What share of Ta replaced by Nb puts the band gap of Ta2O5 (Cmmm) at 1.894 eV? Within 0.020 eV is good enough. We try settings one by one with PBE in VASP 6.6.1. We didn't relax the structures in this step. They'd been relaxed with PBEsol before. The choices are 0, 25, 50, 75 and 100 %. Those are the only settings we can run.

At 50 %, the result is 1.847 eV. That's our starting point. We're below the target. Which way to move? One run can't say. So we try 75 %, and get 1.615 eV.

That moved us away from the target. So next is 25 %, on the other side. We get 1.929 eV. So the search ends without a match. The target is 1.894 eV. It sits between 25 % and 50 %. There is no setting between those two. The best we have is 25 %, which gives 1.929 eV. A linear estimate puts the target at about 36 %.